I looked for the share of As replaced by C that gives Ga3SbAs2 (P3m1) a lattice parameter a of 3.93 Å, allowing 0.01 Å either way. The calculations use PET-OMAD-S in UPET 0.3.1. The available runs cover 0, 5.56, 12.5 and 25 % and nothing in between.

At 12.5 % the result is 4.02 Å.

That is too high, and one run does not tell me which way to go, so I try 25 % next. It gives 3.93 Å. This lies close enough to the target of 3.93 Å, and I stopped after two runs.